## Search for a target lattice parameter c among crystals of space group Pmmm

Calculations with SevenNet-0+D3(BJ) in SevenNet, carried out for one candidate at a time, are used to find which of 10 crystals of space group Pmmm has a lattice parameter c of 6.611 Å within 0.040 Å.

The table below lists the candidates together with their known mean atomic mass.

| candidate | mean atomic mass (u) |
|---|---|
| BaSrHfTiO6 | 54.73 |
| HfTiO4 | 48.39 |
| GeSnO4 | 42.56 |
| ZrHfTi2O8 | 41.12 |
| Hf4SiGeSn2O16 | 54.50 |
| SiGeSn2O8 | 38.84 |
| ZrTiO4 | 33.85 |
| SnSiO4 | 35.13 |
| BaSrTiSnO6 | 48.75 |
| SrHfTiPbO6 | 61.72 |

Earlier results for crystals of space group Pmmm show that those with a higher mean atomic mass mostly have a smaller lattice parameter c. This trend guides the choice of candidates. The first candidate is ZrHfTi2O8, with a lattice parameter c of 6.746 Å. Since the result is too high, GeSnO4 is chosen next for its higher mean atomic mass (42.56 u). Its calculation yields 6.587 Å. The result matches the target of 6.611 Å within the tolerance, so this is the crystal that was looked for.